**The minimum direct gap of AlCuSe2 (I-42d) as a function of biaxial strain in the (001) plane**

I looked for the biaxial strain in the (001) plane at which AlCuSe2 (I-42d) has a minimum direct gap of 1.43 eV, allowing 0.01 eV either way, and used r2SCAN in GPAW for every run. The structures used here had already been relaxed with PBEsol. The settings are limited to -1.5, 0, +1.5 and +3 %, so any run has to use one of them.

My first run was at 0 %. It gave 1.51 eV.

The result lies above the target, but one run says nothing about the direction, so I added a run at +1.5 %. That gave 1.43 eV. Since this lies within the tolerance, no further runs were needed. The search took two runs in total.